## Search over share of Te replaced by S for a given lattice parameter a in Sc2Te2Se (single layer)

PBEsol calculations in VASP are used to find at which share of Te replaced by S the lattice parameter a of Sc2Te2Se (single layer) equals 3.8219 Å, within 0.0100 Å. Calculations can be carried out only at the following settings: 0, 33.3, 66.7, 83.3 and 100 %.

The search starts at 83.3 %, which gives 3.7453 Å.

Too low so far. With only one run the direction is unknown, so 66.7 % is tried next and gives 3.8187 Å.

Here the result falls within the tolerance, which concludes the search.